### A screen of films that contain zinc for a chosen band gap

The task is to find, among 9 films that contain zinc, a crystal whose band gap is 2.1 eV, within 0.1 eV. Each candidate is calculated in turn with PBE as implemented in VASP 6.6.1. Earlier calculations provide the mean nearest-neighbour distance for every candidate. These values are collected below.

| candidate | crystal structure | film | mean nearest-neighbour distance (Å) |
|---|---|---|---|
| MgZn3Te2S2(11-20) | P3m1 | 6.3 Å | 2.4389 |
| Mg4ZnS5(100) | C2/m | 21.2 Å | 2.4869 |
| Mg4ZnPd(100) | C2/m | 10.1 Å | 2.7746 |
| ZnS(110) | zinc blende | 5.8 Å | 2.2994 |
| Li2Zn3InN3(110) | – | 10 Å, In at the surface | 2.0973 |
| ZnCu4(110) | I4/m | 8.2 Å | 2.5044 |
| Mg2Zn(001) | C2/c | 5.0 Å | 2.9381 |
| ZnAu(110) | CsCl type | 9.0 Å | 2.7366 |
| ZnS2(001) | Pa-3 | 12.0 Å | 2.2086 |

Earlier results for films that contain zinc show a tendency for the band gap to be smaller when the mean nearest-neighbour distance is larger. This is used to guide the selection.

1. The search begins with Mg4ZnS5(100). Its band gap is 1.3 eV.
2. Because this is too low, the search moves to ZnS(110), a crystal with a smaller mean nearest-neighbour distance of 2.2994 Å. Its result is 2.4 eV.
3. A linear estimate from the last two results places the target near a mean nearest-neighbour distance of 2.3505 Å. The closest remaining candidate is MgZn3Te2S2(11-20) (2.4389 Å), which yields 2.1 eV.

No further crystals need to be examined, since this one meets the target within the tolerance.